We search 14 crystals that contain niobium for one with a longitudinal speed of sound of 6.887 km/s, within 0.100 km/s, and calculate the longitudinal speed of sound with SevenNet-l3i5 in SevenNet for one candidate at a time. For each candidate, the volume per atom is already known from earlier calculations:

```
candidate       structure  volume per atom (Å³)
Ta2Nb3P5             C2/m                 16.31
ZrNb3O8              Cmmm                 10.84
Nb2VCN2              I4mm                 10.54
HfNbAlC              P3m1                 15.75
Lu2TaNbO8              C2                 12.06
TaNb3In2Ge4Sb2       I4mm                 19.36
NbW2C3                 Cm                 10.81
TaNb3As2P2           Pmm2                 17.04
NbW3                Fm-3m                 16.70
NbTeF2             P4/mmm                 23.34
Ta3NbC4              Cmmm                 11.30
HfNb2V2N5            I4mm                 10.52
TaNbCN                 C2                 11.38
Nb5Se4               I4/m                 19.25
```

The choice follows a trend from earlier results for crystals that contain niobium: where the volume per atom is larger, the longitudinal speed of sound is mostly lower.

1. Our first calculation, for TaNb3As2P2, yields a longitudinal speed of sound of 6.024 km/s.
2. The result is too low, so we move to a crystal with a smaller volume per atom: Lu2TaNbO8, with 12.06 Å³. It gives 5.273 km/s.
3. Lu2TaNbO8 does not follow the rule of thumb: its result moves away from the target. Other factors besides volume per atom play a part, and we keep searching. We are below the target and move to a smaller volume per atom: HfNb2V2N5, at 10.52 Å³, yields 6.867 km/s.

This is the crystal in question, and the search ends after three runs.